## The minimum optical phonon frequency of crystals of space group R3 and the closest match to a target

Of 10 crystals of space group R3, one is sought whose minimum optical phonon frequency comes to 125.8 cm⁻¹, within 5.0 cm⁻¹. Each candidate is calculated in turn with PET-OMAD-S in UPET 0.3.1. For each candidate, the mean atomic mass is already available:

| candidate | mean atomic mass (u) |
|---|---|
| Ru4Si3Pb | 86.97 |
| Si13C | 26.94 |
| Ta3MoSe6 | 111.26 |
| Zr3TeSe3S2 | 78.03 |
| Ru4Si3Sn | 75.91 |
| Ru4Si3Ge | 70.15 |
| Al2Ga3InN6 | 38.50 |
| Ag6SbPS6 | 70.88 |
| SrGaSb | 93.03 |
| Sc3Al2GaN6 | 28.55 |

Among crystals of space group R3, a higher mean atomic mass has mostly gone with a lower minimum optical phonon frequency in earlier results, and the search uses this as a guide.

The first candidate is SrGaSb, with a minimum optical phonon frequency of 19.0 cm⁻¹. This is too low, so the next candidate has a lower mean atomic mass: Sc3Al2GaN6, at 28.55 u. It gives 133.1 cm⁻¹. The result is too high. A crystal with a higher mean atomic mass follows, Al2Ga3InN6 at 38.50 u, and gives 123.9 cm⁻¹. This crystal meets the target of 125.8 cm⁻¹ within the tolerance and is the one that was looked for.